## Finding the strain along [1-100] under uniaxial stress at which Sc2Ge2Te5 (P-3m1) reaches a target minimum direct gap

The task is to find the strain along [1-100] under uniaxial stress at which Sc2Ge2Te5 (P-3m1) has a minimum direct gap of 0.731 eV, to within 0.006 eV. Calculations with rev-vdW-DF2, performed in Quantum ESPRESSO, provide the answer. Calculations can be carried out only at the following settings: -4.5, -3, -1.5 and 0 %.

At 0 %, the calculation yields 0.759 eV. An initial value above the target, obtained at the limit of the range, left settings on only one side to try. Next was −3 %: 0.694 eV. According to a straight line through the last two points, the target lies at roughly −1.3 %. At −1.5 %, the nearest available setting, the value is 0.730 eV. Since this is within the tolerance, the search is complete.